# Tuning the density of Si3Ge (P3m1) by biaxial strain in the (0001) plane

The aim is to find the biaxial strain in the (0001) plane that brings the density of Si3Ge (P3m1) to 3.23 g/cm³ within 0.01 g/cm³, using r2SCAN calculations performed in GPAW 26.7.0. The available runs are restricted to the settings -3, -2, -1 and 0 %.

The search starts at −1 %, where the result is 3.18 g/cm³. As the current value is too low and stretching a crystal usually lowers its density, the search moves to −3 %. The result there is 3.29 g/cm³.

The last two results, joined by a straight line, reach the target at roughly −1.9 %. At −2 %, the nearest available setting, the result is 3.24 g/cm³. With this result the target of 3.23 g/cm³ is met within the tolerance, and the search ends.